**Finding the pressure that gives TiCoAs (half-Heusler) a chosen mean nearest-neighbour distance**

At which pressure does the mean nearest-neighbour distance of TiCoAs (half-Heusler) reach 2.380 Å, within 0.002 Å? This section answers the question with PBEsol calculations in GPAW. You may choose only among 0, 2.5, 5 and 10 GPa, since no other settings can be run.

As a starting point, we take 0 GPa. The result is 2.401 Å.

At this point the value is too high. It is known that pressure usually brings the atoms closer together, so the search moves to 2.5 GPa. The result there is 2.390 Å.

If we draw a straight line through the last two results, it meets the target at roughly 4.8 GPa. We use the closest setting, 5 GPa, and obtain 2.380 Å.

Since this is close enough to 2.380 Å, the search is complete.

The table below lists all the runs described above, in the order in which they were carried out.

| pressure (GPa) | mean nearest-neighbour distance (Å) |
|---|---|
| 0 | 2.401 |
| 2.5 | 2.390 |
| 5 | 2.380 |